Problem: from 11 crystals of space group P3m1, find a crystal with a lattice thermal conductivity at 300 K of 128.8 W/(m K) (tolerance 2.0 W/(m K)). The lattice thermal conductivity at 300 K is computed with PET-OMAD-S in UPET for one candidate at a time. Earlier calculations have already determined the Debye temperature of each candidate. These values are listed here.

<table>
<tr><th>candidate</th><th>elastic Debye temperature (K)</th></tr>
<tr><td>Ga2In4As3P3</td><td>274</td></tr>
<tr><td>AlGaSbAs</td><td>276</td></tr>
<tr><td>Al2GaP3</td><td>465</td></tr>
<tr><td>Cd2HgTe3</td><td>140</td></tr>
<tr><td>ScGaInN3</td><td>553</td></tr>
<tr><td>Al2GaAs3</td><td>343</td></tr>
<tr><td>Al2GaN3</td><td>759</td></tr>
<tr><td>ZnCdO2</td><td>288</td></tr>
<tr><td>AlIn3P4</td><td>315</td></tr>
<tr><td>InAlSb2</td><td>220</td></tr>
<tr><td>Al2GaSb3</td><td>263</td></tr>
</table>

For crystals of space group P3m1, earlier results indicate that a higher Debye temperature mostly goes with a higher lattice thermal conductivity at 300 K. The search uses this relation.

The search begins with ScGaInN3, and the result is 5.5 W/(m K). A candidate with a higher Debye temperature should bring the value up. The next one is Al2GaN3, whose Debye temperature is 759 K, and it gives 129.6 W/(m K). This matches the target of 128.8 W/(m K) within the tolerance. The crystal sought has been found.